For SiGe (Pm), the question is which share of Ge replaced by Sn yields a mean nearest-neighbour distance of 2.40 Å within 0.01 Å. Calculations with PET-OMAD-S, carried out in UPET 0.3.1, provide the answer. No settings other than 0, 25, 50, 75 and 100 % were considered in the runs.

We begin at 75 %, where the calculation yields 2.45 Å. The value lies above the target. Since one run alone cannot show the direction, we try 100 % next and obtain 2.50 Å. From a linear estimate based on the last two runs, the target should lie near 50 %. A run at the nearest available setting, 50 %, gives 2.43 Å. A straight line through the last two runs reaches the target at about 29 %. The nearest available setting is 25 %, which gives 2.40 Å. This meets the target of 2.40 Å within the tolerance, which concludes the search after four runs.